Which of the crystals of space group P-6m2 has the wanted Young's modulus

Using r2SCAN+rVV10 in the unnamed code, we calculate the Young's modulus of 14 crystals of space group P-6m2 one by one until one reaches 41.6 GPa, within 6.0 GPa.

For each candidate, the mean nearest-neighbour distance is already known from previous calculations:

\begin{tabular}{lr}
\hline
candidate & mean nearest-neighbour distance (Å) \\
\hline
BP & 1.8487 \\
Sc5AlN6 & 2.0994 \\
W3MoTe8 & 2.7221 \\
WMo3S8 & 2.4042 \\
WMoSe2S2 & 2.4670 \\
Ni2SeS & 2.4030 \\
W3MoO8 & 2.0312 \\
CrMoS4 & 2.3450 \\
BN & 1.4435 \\
WMoS4 & 2.4050 \\
W3MoS8 & 2.4058 \\
ScAlGa2O6 & 1.9454 \\
RbPb2AsBr2 & 3.1750 \\
ScAlIn2O6 & 1.9965 \\
\hline
\end{tabular}

Within crystals of space group P-6m2, the Young's modulus has mostly been lower where the mean nearest-neighbour distance is larger, according to earlier results. This rule, limited to crystals of space group P-6m2, steers the choice of candidates. For WMoS4, the first candidate, the calculated Young's modulus is 100.6 GPa. Since the result lies above the target, we turn to a crystal with a larger mean nearest-neighbour distance. This is W3MoTe8, at 2.7221 Å, and it gives 75.3 GPa. A linear estimate through the last two results gives a mean nearest-neighbour distance of about 3.1445 Å. Next is RbPb2AsBr2, with 3.1750 Å, the closest among the remaining candidates. The result is 36.2 GPa. This crystal is the one that was looked for, so the search ends here.